Strain along [0001] under uniaxial stress required for a given volume per atom in RbAu3Se2 (P-3m1)

The search determines the strain along [0001] under uniaxial stress at which the volume per atom of RbAu3Se2 (P-3m1) reaches 32.129 Å³ to within 0.010 Å³, using PBE calculations in Quantum ESPRESSO. Results are available solely for -0.75, 0, +0.75 and +1.5 %.

Initially, at 0 %, the value is 31.946 Å³.
With the current value too low, the search moves to +0.75 %, because stretching a crystal usually gives it more volume. This setting gives 32.033 Å³.
By a straight line through the two latest runs, the target lies at about +1.58 %, so +1.5 % is next, giving 32.129 Å³.
This is within the tolerance of the target, and the search ends.